We want to find the uniaxial strain along x at which MgO (rock salt) has a band gap of 4.0 eV, give or take 0.1 eV. The runs use PBEsol in the unnamed code. The choice is limited to -2.66, -0.69, 0 and +5.95 %. Runs at other settings are not possible.

At 0 %, the first calculation gives 4.6 eV. Since the result is too high and the direction is not yet known, a second run follows at +5.95 %, giving 4.0 eV. This is within the tolerance, so the search ends here.